### Searching crystals that contain magnesium for a chosen minimum direct gap

Here we have 10 crystals that contain magnesium. We want one whose minimum direct gap is 3.426 eV, give or take 0.200 eV. The runs use PBE0@PBE in GPAW, one candidate at a time. The structures used here come from an earlier relaxation with PBE. Each candidate's mean atomic mass is known in advance. It is listed below.

| candidate | structure | mean atomic mass (u) |
|---|---|---|
| Mg2C2S3O3 | C2 | 21.7 |
| BaMgTeSe | R3m | 92.1 |
| Mg2HgS3 | P6_3mc | 57.6 |
| Mg3ZnO4 | C2/m | 25.3 |
| MgZnSeS | P3m1 | 50.2 |
| MgCdS2 | R-3m | 50.2 |
| Mg2ZrGeO6 | R3 | 30.8 |
| Mg2B2O5 | P-1 | 16.7 |
| Mg2ZnCdSe4 | Pm | 67.8 |
| NaMgSb | P4/nmm | 56.4 |

We choose the next candidate with a rule from earlier results. For crystals that contain magnesium, the minimum direct gap is mostly smaller when the mean atomic mass is higher.

Our first choice is Mg2C2S3O3. The calculated minimum direct gap is 4.741 eV. Too high. We need a higher mean atomic mass, so we take Mg2ZrGeO6 (30.8 u). It gives 6.603 eV. This goes against our guide. The result for Mg2ZrGeO6 is further from the target. Clearly the mean atomic mass does not decide everything. The search goes on. Since the result is above the target, the next candidate has a higher mean atomic mass. The choice is Mg2ZnCdSe4 (67.8 u), which gives 3.124 eV. A linear estimate through the two most recent results gives a mean atomic mass of about 64.6 u. Of the candidates still available, Mg2HgS3 lies nearest at 57.6 u, and its result is 2.730 eV. The result for Mg2HgS3 moved away from the target, against the rule of thumb. So the mean atomic mass is not all that counts. We continue the search. Since the value is too low, MgZnSeS is chosen next for its lower mean atomic mass of 50.2 u. It yields 3.378 eV. With this crystal the search is complete.